Search among crystals of space group P1 for a set band gap

Among 10 crystals of space group P1, one with a band gap of 4.9 eV (tolerance 0.2 eV) is sought. The band gap is calculated candidate by candidate using HSE06@PBE in GPAW 26.7.0. The crystal structures were relaxed beforehand with PBE. Known values of mean atomic mass for the candidates are as follows.

| candidate | mean atomic mass (u) |
|---|---|
| LiAuS2 | 67.0 |
| Li3TaTe4O12 | 45.2 |
| CaAlGa3O7 | 32.4 |
| Al3GaIn2P2N4 | 41.5 |
| LuYNb2O8 | 48.1 |
| ZnBe10CdO12 | 19.2 |
| Zr2HfGeO8 | 46.8 |
| Si3GeN4O2 | 24.5 |
| CsRbLu2Se4 | 110.5 |
| Al5Sb2AsP2 | 51.5 |

Candidates are picked using a trend seen in earlier results for crystals of space group P1, where a higher mean atomic mass mostly goes with a smaller band gap. Starting with LiAuS2, the result is 0.9 eV. The result falls short of the target, so a crystal with a lower mean atomic mass is needed. ZnBe10CdO12, with 19.2 u, gives 5.0 eV. With this result the crystal sought has been found, and the search ends.